This memo sets out a search among 9 films that contain magnesium for an ionisation energy of 3.428 eV within 0.050 eV, calculating one candidate at a time with r2SCAN in VASP 6.6.1.

Earlier calculations give the following values of mean nearest-neighbour distance for the candidates.

| candidate | crystal structure | film | mean nearest-neighbour distance (Å) |
|---|---|---|---|
| MgHg2Te3(100) | I-4m2 | 6.9 Å | 2.7807 |
| MgZn2O3(010) | Imm2 | 19.4 Å | 1.9447 |
| Mg2Sn(111) | antifluorite | 15.7 Å | 2.8881 |
| MgCdSe2(11-20) | R3m | 4.3 Å | 2.5182 |
| MgGeP2(110) | I-42d | 6.1 Å | 2.3268 |
| CaMg2Sb2(10-11) | P-3m1 | 10.6 Å | 2.8593 |
| MgZnSeS(11-20) | R3m | 6.0 Å | 2.3514 |
| MgCdHgTe3(010) | Imm2 | 4.6 Å | 2.7508 |
| MgCd2Te2Se(010) | Cm | 9.0 Å | 2.6471 |

For films that contain magnesium, previous results indicate that the ionisation energy is mostly lower where the mean nearest-neighbour distance is larger. The choice of the next candidate follows this trend. The first candidate is MgGeP2(110), with an ionisation energy of 5.459 eV. Since the value is too high, the search moves to a larger mean nearest-neighbour distance and takes CaMg2Sb2(10-11) (2.8593 Å), which yields 5.127 eV. Being too high, this points towards a larger mean nearest-neighbour distance. The candidate Mg2Sn(111), with a mean nearest-neighbour distance of 2.8881 Å, gives 3.407 eV. This crystal fits the target, and the search stops here.